# Finding the biaxial strain in the (010) plane that gives CoNi2Cu (P2/m) a chosen density

The question here is at which biaxial strain in the (010) plane the density of CoNi2Cu (P2/m) reaches 9.667 g/cm³, within 0.020 g/cm³. We answer it with PBEsol calculations in VASP 6.6.1. The available settings are limited to -3.6, -2.4, -1.2 and 0 %.

The first calculation is done at 0 %. It comes out at 9.385 g/cm³. Our current value is too low, and stretching a crystal usually lowers its density. The search therefore moves to -1.2 %, which gives 9.531 g/cm³.

Drawing a straight line through the last two results, we expect the target near -2.3 %. We take the closest available setting, -2.4 %, and get 9.669 g/cm³. The result falls within the tolerance, so the search is finished after three runs.